Calculations at the r2SCAN level in VASP are used here to find at which biaxial strain in the (10-10) plane the minimum direct gap of CdCO3 (R-3c) equals 4.371 eV, within 0.006 eV. Runs are possible only at the following settings: -1.5, -0.75, 0, +0.75 and +1.5 %.

The first run, at 0 %, gives 4.349 eV. The result lies below the target. To find out which way to move, a second run is made at +1.5 %, giving 4.268 eV. A straight line through the last two runs reaches the target at about -0.41 %. The nearest available setting is -0.75 %, which gives 4.370 eV. Here the result falls within the tolerance around the target 4.371 eV, and the search ends.